**La (hcp): biaxial strain in the (0001) plane for a specified in-plane stress**

Task: find the biaxial strain in the (0001) plane at which the in-plane stress of La (hcp) reaches 0.331 GPa, within 0.070 GPa. Calculations with PBEsol in the unnamed code answer this. The available settings are limited to -1.6, -0.8, +0.8 and +1.6 %. No other values can be run.

The search begins at −0.8 %, with a result of −0.362 GPa. The value is too low. Since more stretching needs more tensile stress, the next run uses +0.8 %, which gives 0.334 GPa. That meets the target within the tolerance. The search stops here after two runs. The interpolated setting for exactly 0.331 GPa is about +0.793 %.